Candidates from hydrogen interstitials in crystals that contain nickel with a required defect formation energy

Among 8 hydrogen interstitials in crystals that contain nickel, one with a defect formation energy of 0.448 eV (tolerance 0.020 eV) is sought. Candidates are calculated one after the other with MACE-MPA-0 in MACE 0.3.16.

For each candidate, the maximum shift of a host atom is already known from previous calculations. The values are:

```
candidate  crystal structure                                                                     defect  max. shift of a host atom (Å)
BeNi                  P4/mmm  H interstitial, −0.8% biaxial strain in the (001) plane, cell of 33 atoms                          0.189
Al2Ni                  P-3m1                                           H interstitial, cell of 28 atoms                          0.080
AlNi               CsCl type                                           H interstitial, cell of 33 atoms                          0.142
TiNiGe                  Pnma                                           H interstitial, cell of 25 atoms                          0.121
Al2CoNi               P4/mmm                                           H interstitial, cell of 33 atoms                          0.112
YNi2Ge2               I4/mmm                                           H interstitial, cell of 26 atoms                          0.160
NiPt                  P4/mmm                                           H interstitial, cell of 33 atoms                          0.060
CaZnNiP2               I-4m2                                           H interstitial, cell of 26 atoms                          0.386
```

Since earlier results for hydrogen interstitials in crystals that contain nickel show that a larger maximum shift of a host atom mostly goes with a higher defect formation energy, the maximum shift of a host atom serves as a guide in this search. A first calculation, for the H interstitial in CaZnNiP2, yields 0.866 eV. The result lies above the target. We therefore move to a smaller maximum shift of a host atom and calculate the H interstitial in BeNi (0.189 Å), which yields 0.543 eV. From a linear estimate through the last two results, the target lies near a maximum shift of a host atom of 0.131 Å. The closest remaining candidate is the H interstitial in TiNiGe, at 0.121 Å, which gives 0.025 eV. Following a straight line through the last two results, the target should lie near a maximum shift of a host atom of 0.177 Å. The closest remaining candidate, the H interstitial in YNi2Ge2 at 0.160 Å, gives 0.173 eV. Taken together, the results and the search rule indicate that the wanted crystal should have a maximum shift of a host atom in the range from 0.160 Å to 0.189 Å. None of the untried candidates has a maximum shift of a host atom in this range, so the search stops here. Of all crystals computed, the H interstitial in BeNi came closest, with 0.543 eV.